Which of the 9 elemental crystals has a shear modulus of 55 GPa? A result within 3 GPa is accepted, and the shear modulus is obtained for each candidate separately from r2SCAN calculations in GPAW.

The following values of the mean nearest-neighbour distance are available from earlier calculations.

| candidate | structure | mean nearest-neighbour distance (Å) |
|---|---|---|
| Tl | hcp | 3.41 |
| As | Pm-3m | 2.71 |
| Fe | bcc | 2.49 |
| Ti | hcp | 2.87 |
| Sn | diamond | 2.84 |
| Tl | bcc | 3.38 |
| Te | P3_221 | 2.83 |
| Zr | fcc | 3.20 |
| Ni | fcc | 2.46 |

The selection is guided by earlier results for elemental crystals, in which a larger mean nearest-neighbour distance mostly accompanies a lower shear modulus.

The search is begun with Ni, for which 110 GPa is obtained. The value lies above the target. A candidate with a larger mean nearest-neighbour distance is therefore needed, and Ti, with 2.87 Å, is calculated, giving 53 GPa. Since the target of 55 GPa is met within the tolerance, this crystal is taken as the answer.